Out of 11 crystals that contain gold, which has a density of 4.84 g/cm³, within 0.20 g/cm³? I computed candidates one after another with PBE+D3(BJ) in CP2K 2026.2. Candidates and their known mean atomic mass:

```
candidate         mean atomic mass (u)
AgAu2Sb (P-6m2)                  155.9
AuSn (NiAs type)                 157.8
CuAuSn2 (Pnnm)                   124.5
AgAu2Bi (P-6m2)                  177.7
InAu (P4/mmm)                    155.9
AuTe2I (Pmma)                    144.8
InAu (CsCl type)                 155.9
InAuO (Cmme)                     109.3
AlAuBr2Cl2 (Cm)                   75.8
AgAuSe (Fddd)                    127.9
InAgAu2 (F-43m)                  154.2
```

Earlier results for crystals that contain gold show that a higher mean atomic mass mostly goes with a higher density, which guides the choice here.

The first candidate is InAu (CsCl type), with a density of 12.66 g/cm³.

Above the target. A lower mean atomic mass is tried with AlAuBr2Cl2 (75.8 u), which gives 4.88 g/cm³.

This crystal fits, so the search stops.